Which of 10 crystals that contain antimony has a band gap of 1.2 eV, within 0.1 eV? The search answers this by calculating one candidate at a time with mBEEF in VASP. The mean atomic mass is known for all candidates. The table lists it.

| candidate | structure | mean atomic mass (u) |
|---|---|---|
| InSbF6 | R-3 | 44 |
| NaLi2Sb | Heusler | 40 |
| InAu6Sb | Pmm2 | 177 |
| GeSb2Te2Se2 | R-3m | 104 |
| ZnAlSbS | R3m | 62 |
| MgZnSi2Sb2As2 | C2 | 67 |
| ZnGeSbP | I2_12_12_1 | 73 |
| Ga4Sb3P | P-43m | 84 |
| MgSiSbAs | I2_12_12_1 | 62 |
| ZnGeSb2 | I-42d | 95 |

The choice of candidates is guided by earlier results. For crystals that contain antimony, those with a higher mean atomic mass mostly have a smaller band gap.

The first run is for MgZnSi2Sb2As2. It gives 0.9 eV. The target is higher than this. A lower mean atomic mass is needed. ZnAlSbS, with 62 u, yields 0.5 eV. The value for ZnAlSbS moved away from the target. This shows that the mean atomic mass is only part of the picture. The search proceeds. Since the value is too low, NaLi2Sb is tried next because of its lower mean atomic mass of 40 u. Its result is 1.2 eV. The tolerance is met. The search ends after three runs.